Using PBEsol in VASP 6.6.1, I searched for the biaxial strain in the (0001) plane at which Hf3MoC4 (R-3m) has a mean nearest-neighbour distance of 2.2708 Å, within 0.0010 Å. Only the settings 0, +0.75, +1.5 and +2.25 % are open to calculation here.

I started at 0 %, which gives 2.2550 Å. So far the value is too low. Since stretching a crystal usually moves its atoms apart, I moved to +1.5 %, which gives 2.2710 Å. That result lies close enough to the target of 2.2708 Å, and the search stops after two runs.